To find the share of Ga replaced by Al for which the density of Ga3In2SbAs4 (Cm) is 5.097 g/cm³ (within 0.050 g/cm³), I ran a series of PBE calculations in CP2K. Only 0, 33.3, 66.7 and 100 % can be used as settings.

Starting at 0 %, I obtain 5.192 g/cm³.

First run: an extreme setting, and the value is too high. There is nothing further out in that direction, so the search moves the other way. 33.3 % gives 4.952 g/cm³.

No available setting meets the tolerance. The target of 5.097 g/cm³ lies between the results for 0 % and 33.3 %, which are neighbouring settings, but neither is close enough. The closer of the two is 0 %, with 5.192 g/cm³. A straight line between the two results reaches the target at about 13 %.